Finding the right biaxial strain in the (001) plane for a chosen mean nearest-neighbour distance in Bi (Cmce)

We look for the biaxial strain in the (001) plane that gives Bi (Cmce) a mean nearest-neighbour distance of 3.3121 Å, within 0.0004 Å. Each run is a PET-OMat-S calculation in UPET. Runs were possible at a fixed set of settings only. These were -1, -0.5, 0, +0.5 and +1 %.

A first calculation at +1 % gives 3.3051 Å. A value that is too low at an end of the range leaves just one direction to go. So the search moves to +0.5 %. This run gives 3.3096 Å. Draw a straight line through the last two points. It reaches the target near +0.22 %. At 0 %, the nearest option, the result is 3.3121 Å. That is within the tolerance, and the search ends.